## Searching crystals that contain strontium for a wanted effective electron mass

Our task is to find, among 14 crystals that contain strontium, a crystal whose effective electron mass is 0.515 mₑ, within 0.010 mₑ. We use LDA in FLEUR MaX-R8.1 and calculate one candidate after another. A different method, PBEsol, was used earlier to relax the crystal structures. Earlier calculations give us the minimum direct gap of every candidate, listed here:

| candidate | structure | minimum direct gap (eV) |
|---|---|---|
| SrSe | rock salt | 2.6 |
| Sr2PBr | R-3m | 1.4 |
| BaSrF4 | P4/mmm | 6.5 |
| SrZn2P2 | P-3m1 | 0.8 |
| SrCaSn2O6 | Fm-3m | 1.5 |
| SrS | rock salt | 2.7 |
| SrCl2 | fluorite | 5.1 |
| Sr2AsBr | R-3m | 1.2 |
| Sr2ZrSnO6 | P4/m | 3.8 |
| BaSrTiSnO6 | Pmmm | 2.9 |
| SrCaAsI | Pmm2 | 0.9 |
| SrHfO3 | cubic perovskite | 3.8 |
| SrZrO3 | cubic perovskite | 3.5 |
| SrTiO3 | cubic perovskite | 2.1 |

Earlier results tell us something useful about crystals that contain strontium: when the minimum direct gap is larger, the effective electron mass is mostly larger as well. This guides which candidate we pick.

1. First we calculate Sr2AsBr and get an effective electron mass of 0.213 mₑ.
2. That is too low, so next we try a crystal with a larger minimum direct gap: SrCl2, whose minimum direct gap is 5.1 eV. It gives 0.365 mₑ.
3. To bring the value up, we go to a crystal with a larger minimum direct gap: BaSrF4, at 6.5 eV. This gives 0.534 mₑ.

This search ends without finding the crystal we wanted. According to the results so far and the rule we used to choose candidates, its minimum direct gap should lie between 5.1 eV and 6.5 eV. None of the untried candidates has a minimum direct gap in that range. Over all three runs, the closest result was the one for BaSrF4, at 0.534 mₑ.